Selecting from crystals of space group P6_3mc by elastic constant C11

This section searches 9 crystals of space group P6_3mc for an elastic constant C11 of 44 GPa, with a tolerance of 7 GPa. We compute the elastic constant C11 of one candidate after another with PBEsol in the unnamed code.

The following table gives, for every candidate, the mean nearest-neighbour distance known from earlier calculations.

```
candidate  mean nearest-neighbour distance (Å)
Zn2CdS3                                 2.3497
SnC                                     2.1776
Zn2CdSe3                                2.4704
CaInAsO                                 2.2871
CaGaAsO                                 2.1244
CaAlAsO                                 2.0754
NaZnP                                   2.4896
Zn3PbTe4                                2.6946
TiRuWC                                  2.2400
```

The choice of the next candidate follows a trend seen in earlier results for crystals of space group P6_3mc: a larger mean nearest-neighbour distance mostly comes with a lower elastic constant C11.

For CaGaAsO, our first candidate, the calculation yields 142 GPa. We are above the target and move to TiRuWC, whose mean nearest-neighbour distance of 2.2400 Å is larger. This gives 435 GPa. Contrary to the rule of thumb, TiRuWC takes us further from the target. The mean nearest-neighbour distance alone does not decide the outcome, and the search goes on. We are above the target and move to Zn3PbTe4, whose mean nearest-neighbour distance of 2.6946 Å is larger. This gives 48 GPa. Here the result agrees with the target of 44 GPa, which identifies this crystal as the one sought.